Tuning the maximum gap near the Fermi level of InS (sheet) by share of S replaced by P

For InS (sheet), the share of S replaced by P is sought at which the maximum gap near the Fermi level equals 0.852 eV to within 0.020 eV. The runs are done with PBEsol in GPAW 26.7.0 with local orbitals. The crystal structures were relaxed beforehand with r2SCAN. The available settings are limited to 0, 5.56, 12.5 and 25 %.

A first calculation at 0 % yields 1.715 eV. The starting setting lay at the limit of the range, and its value exceeded the target. All remaining candidates lay on one side of it. 5.56 % was tried next and gave 1.054 eV.

The last step went the right way but not far enough, so the next run is at 12.5 %. It gives 0.914 eV. Still short of the target after a step in the right direction, the search moves on to 25 %: 0.812 eV. No available setting meets the target of 0.852 eV. The results for the neighbouring settings 12.5 % and 25 % bracket it, but both lie outside the tolerance. 25 % comes closest, at 0.812 eV. A straight line between the two results crosses the target near 20.1 %.